Searching crystals that contain carbon for a target Young's modulus

We calculate the Young's modulus of 12 crystals that contain carbon with PET-MAD-S 1.6 in UPET 0.3.1, one candidate at a time, until one comes within 10.00 GPa of 86.17 GPa. Earlier calculations give the formation energy of all candidates, collected in the following table.

```
candidate,structure,formation energy (eV/atom)
TiZnSeC,Pmm2,-0.351
Ge4SnC,P3m1,0.543
Ta4C3N,Fmm2,-0.592
Si2Ge2SnC,Cm,0.288
Zr3Hf4C3N4,I4mm,-1.635
HfTa5C6,P-3m1,-0.806
Hf3Ta2NbC6,C2/m,-0.947
Si5C,P3m1,0.265
TaMoSiC,R3m,-0.299
Si7C5,Cm,0.315
TaNbC2,Imma,-0.719
Ti3Ta3Al2C4,P-3m1,-0.829
```

For crystals that contain carbon, earlier calculations suggest that as formation energy rises, Young's modulus tends to fall. The choice of the next candidate follows this trend. For Si5C, the first candidate, we get 157.17 GPa. We need to come down, so we try Ge4SnC, whose formation energy of 0.543 eV/atom is higher. The calculation gives 86.94 GPa. This is the crystal we were looking for, and the search ends here.